The aim is to find the biaxial strain in the (110) plane at which the volume per atom of Au (fcc) reaches 17.22 Å³, within 0.03 Å³. Calculations with PBEsol in the unnamed code are used to answer this. Calculations are available only at -1.5, 0, +1.5 and +3 %, so the question can be answered only for these settings.

The search begins at 0 %, where the result is 17.00 Å³.

Given that stretching a crystal usually gives it more volume, and that the present value is too low, the setting +1.5 % follows. Its result is 17.21 Å³. With this value inside the tolerance, no further runs are needed.